This memo tracks a search: for HfTiPb2O6 (Pmm2), what biaxial strain in the (001) plane brings the maximum zone-centre phonon frequency without LO shift to 737.0 cm⁻¹ within 2.0 cm⁻¹? Each run uses PBEsol in the unnamed code. We can run the calculations at -1, -0.5, 0, +0.5 and +1 % and at no other settings.

Our first run is at 0 %. It comes out at 720.8 cm⁻¹. Too low so far. One run is not enough to know which way to go, so a second one at +1 % follows, giving 700.7 cm⁻¹.

A linear estimate from the last two points puts the target near −0.81 %, so we run the closest setting, −1 %, and get 737.3 cm⁻¹. The search ends here, since this is within the tolerance. Total: three runs.